## Finding the biaxial strain in the (0001) plane that gives FeNiPt (P3m1) the wanted Fermi velocity

For FeNiPt (P3m1), I searched for the biaxial strain in the (0001) plane that gives a Fermi velocity of 3.89 ×10⁵ m/s, within 0.02 ×10⁵ m/s. The runs used LDA in SIESTA. I can only run it at 0, +1, +2 and +3 %.

At +3 %, the first result is 3.57 ×10⁵ m/s. Since the first run already used a setting at the end of the range, there was nowhere to go but back. Its value had been too low. I moved to +1 %. That run gives 3.90 ×10⁵ m/s. This one is within the tolerance. The search is finished. By interpolation between the runs, 3.89 ×10⁵ m/s falls at about +1.06 %.